# Screening crystals of space group I-4 for a specified band gap

Problem: 11 crystals of space group I-4 are candidates for a band gap of 7.380 eV, within 0.200 eV. We calculate them one by one with TPSS in VASP 6.6.1.

The mean atomic mass of each candidate is already known:

<table>
<tr><th>candidate</th><th>mean atomic mass (u)</th></tr>
<tr><td>ZnSO4</td><td>27</td></tr>
<tr><td>Al5SbP4</td><td>38</td></tr>
<tr><td>BeCdSnPbAs4</td><td>93</td></tr>
<tr><td>Al5AsP4</td><td>33</td></tr>
<tr><td>InPS4</td><td>46</td></tr>
<tr><td>BiAsO4</td><td>58</td></tr>
<tr><td>AlAsO4</td><td>28</td></tr>
<tr><td>AlPS4</td><td>31</td></tr>
<tr><td>BeSO4</td><td>18</td></tr>
<tr><td>MgSO4</td><td>20</td></tr>
<tr><td>ScPS4</td><td>34</td></tr>
</table>

Use the trend found earlier for crystals of space group I-4: a higher mean atomic mass mostly means a smaller band gap.

Calculating AlPS4 first yields a band gap of 2.611 eV.

To bring the value up, we choose a lower mean atomic mass. BeSO4 has 18 u and gives 7.316 eV.

This crystal meets the tolerance and ends the search.